Calculations with SevenNet-l3i5 in SevenNet are used to find the pressure that brings the mean nearest-neighbour distance of TiNbV2O8 (P2/m) to 1.9443 Å, within 0.0010 Å. Calculations are available only at the following settings: 0, 2.5, 5 and 7.5 GPa.

A first run is made at 0 GPa. It gives 1.9715 Å. The value so far is too high. Since pressure usually brings the atoms closer together, the next run uses 2.5 GPa, which gives 1.9619 Å.

Drawing a straight line through the last two results puts the target near 7.1 GPa. At 7.5 GPa, the nearest setting, the value is 1.9446 Å. With this value inside the tolerance, the search is complete after three runs.